Among 12 bismuth-doped crystals, one is sought whose substitution energy equals 2.789 eV to within 0.200 eV. Calculations with MACE-MPA-0 in MACE 0.3.16 are made for a single candidate at a time.

The candidates and their distance to the site's neighbours, as obtained in earlier calculations, are tabulated below.

```
candidate,crystal structure,defect,mean distance to neighbours (Å)
Zr2SiGeO8,I-4,"Bi-doped, cell of 24 atoms",2.37
MgZnCd2Te4,Amm2,"Bi-doped, cell of 32 atoms",2.82
SiO2,P6_322,"Bi-doped, cell of 36 atoms",2.17
Sr2ZnN2,I4/mmm,"Bi-doped, cell of 25 atoms",2.80
VCo2Sn,Heusler,"Bi-doped, cell of 32 atoms",2.65
MgSiO3,R-3,"Bi-doped, cell of 40 atoms",2.32
Lu2CdS4,spinel,"Bi-doped, cell of 28 atoms",2.69
Si6GeC5,Cm,"Bi-doped, cell of 48 atoms",2.51
PdPtS2,Pmm2,"Bi-doped, cell of 32 atoms",2.73
PbIF,–,"Bi-doped, sheet, cell of 24 atoms",3.10
Si5Sn,P3m1,"Bi-doped, cell of 24 atoms",2.67
Sn5C3,P-43m,"Bi-doped, cell of 32 atoms",2.75
```

Previous results show a tendency, within bismuth-doped crystals, for a larger distance to the site's neighbours to go with a lower substitution energy. This informs the order in which candidates are examined. The search starts with Bi-doped MgSiO3, which gives 6.900 eV. The result lies above the target. The next choice, Bi-doped PdPtS2, has a larger distance to the site's neighbours of 2.73 Å and gives 0.874 eV. A straight line through the two most recent results gives an estimated distance to the site's neighbours of 2.60 Å for the target. Bi-doped VCo2Sn, whose distance to the site's neighbours of 2.65 Å is the nearest available, gives 1.661 eV. Linear estimate from the last two results: distance to the site's neighbours about 2.54 Å. Closest remaining candidate: Bi-doped Si6GeC5, at 2.51 Å. Result: 2.876 eV. With this the search is complete after four runs: this is the crystal required.